### Screening crystals that contain hafnium for a chosen band gap

Target: a band gap of 1.42 eV (tolerance 0.10 eV) among 10 crystals that contain hafnium. I run PBE in VASP on one candidate after another. Table of formation energy for the candidates, taken from earlier calculations:

<table>
<tr><th>candidate</th><th>formation energy (eV/atom)</th></tr>
<tr><td>HfGeO4 (Pc)</td><td>-2.5550</td></tr>
<tr><td>HfO2 (Pca2_1)</td><td>-3.5415</td></tr>
<tr><td>HfAl3 (I4/mmm)</td><td>-0.3999</td></tr>
<tr><td>Sr4HfO6 (R-3c)</td><td>-2.9781</td></tr>
<tr><td>Hf3Si4N7 (Immm)</td><td>-0.4695</td></tr>
<tr><td>HfSiGe (F222)</td><td>-0.4598</td></tr>
<tr><td>ZrHfW3Mo (R3m)</td><td>-0.1560</td></tr>
<tr><td>HfRu5 (F-43m)</td><td>0.1210</td></tr>
<tr><td>NaLaHf2Se6 (Amm2)</td><td>-1.2961</td></tr>
<tr><td>ZrHf4Pb5O15 (Cmm2)</td><td>-2.5621</td></tr>
</table>

For crystals that contain hafnium, earlier results suggest that the band gap is mostly smaller where the formation energy is higher. I pick candidates on that basis. For HfRu5, the first candidate, the band gap is 0.00 eV. Too low, so next a crystal with a lower formation energy: Hf3Si4N7, at -0.4695 eV/atom. It gives 0.00 eV. The result is too low. Next is NaLaHf2Se6, with a formation energy of -1.2961 eV/atom, which is lower. It gives 0.39 eV. The linear estimate from the last two results is a formation energy of roughly -3.4792 eV/atom. The closest remaining candidate is HfO2, at -3.5415 eV/atom. Result: 4.35 eV. The result is too high. Next is HfGeO4, with a formation energy of -2.5550 eV/atom, which is higher. It gives 3.40 eV. Stopping the search. The rule I followed, together with the results so far, points to a formation energy between -2.5550 eV/atom and -1.2961 eV/atom for the crystal I am after. I have no untried candidate in that window. Of everything I computed, NaLaHf2Se6 came closest, at 0.39 eV.